The question is which of 13 arsenic-doped crystals has a substitution energy of 1.292 eV, within 0.300 eV. The substitution energy is calculated for one candidate at a time, with r2SCAN in the unnamed plane-wave code.

The table below gives the change in volume per atom for each candidate. These values come from earlier calculations.

| candidate | crystal structure | defect | change in volume (%) |
|---|---|---|---|
| Mg2Zn2HgSe5 | I-4m2 | As-doped, cell of 50 atoms | 0.16 |
| TaP | I4_1md | As-doped, cell of 36 atoms | 0.61 |
| Sc2S3 | Fddd | As-doped, cell of 40 atoms | 0.51 |
| Ge3Sn | Fmm2 | As-doped, cell of 32 atoms | -0.78 |
| Ti2CuSb3 | P-4m2 | As-doped, cell of 24 atoms | -1.37 |
| BaTiO3 | Amm2 | As-doped, cell of 40 atoms | 5.85 |
| Co | hcp | As-doped, cell of 36 atoms | 1.19 |
| HfTiNbN3 | Imm2 | As-doped, cell of 30 atoms | 4.95 |
| TaNO | P2_1/c | As-doped, cell of 24 atoms | 3.83 |
| Si5Ge3 | P-43m | As-doped, cell of 64 atoms | -0.01 |
| CuRh2Se4 | spinel | As-doped, cell of 28 atoms | -0.62 |
| TiFe4Si3 | P4/mmm | As-doped, cell of 32 atoms | 0.88 |
| In | I4/mmm | As-doped, cell of 32 atoms | -0.73 |

We use a rule from earlier results for arsenic-doped crystals. In these crystals, the substitution energy mostly rises with the change in volume per atom. So a larger change in volume per atom points to a higher substitution energy. We start with As-doped Si5Ge3. The calculation gives 0.534 eV. Since the result is too low, the next candidate has a larger change in volume per atom. It is As-doped Sc2S3, whose change in volume per atom is 0.51 %. The calculation gives 3.198 eV. A linear estimate suggests a change in volume per atom of about 0.14 %. No remaining candidate is closer to this than As-doped Mg2Zn2HgSe5, at 0.16 %. The calculation gives 3.175 eV. The closest result of the search was 0.534 eV, found for As-doped Si5Ge3. By the guiding rule and the values obtained, the wanted change in volume per atom lies between -0.01 % and 0.16 %. None of the untried candidates reaches that range. The search ends at this point.